For Ag2Se (P2_12_12_1), I searched for the biaxial strain in the (001) plane that gives a strain normal to the plane of -2.3 % within 0.2 %, using PET-MAD-S 1.6 in UPET. The setting can only take the values -1.5, -0.75, +0.75 and +1.5 %.

The initial calculation at +0.75 % gives -1.2 %. Current result: too high. A crystal that is stretched in a plane usually gets thinner across it, so the correction points one way, and +1.5 % is the next run. It gives -2.2 %. The target was -2.3 %, and this result is within the tolerance, which ends the search.